**Finding the biaxial strain in the (001) plane that gives PbClF (P4/nmm) a chosen in-plane stress**

This search uses SevenNet-l3i5 in SevenNet 0.13.0 to find the biaxial strain in the (001) plane at which PbClF (P4/nmm) reaches an in-plane stress of −0.92 GPa within 0.20 GPa. The calculations can only be run at the following settings: -3, -1.5, +1.5 and +3 %.

Our first calculation is at +1.5 %. The result is 0.78 GPa. The result so far is too high. Since more stretching needs more tensile stress, the next setting should lie on the side that corrects this, so we ran −3 %, which gave −1.81 GPa. Drawing a straight line through the last two results, we expect the target near −1.5 %. We take the closest setting we can, −1.5 %, and get −0.88 GPa. This result meets the target within the tolerance, so we stopped the search at this point.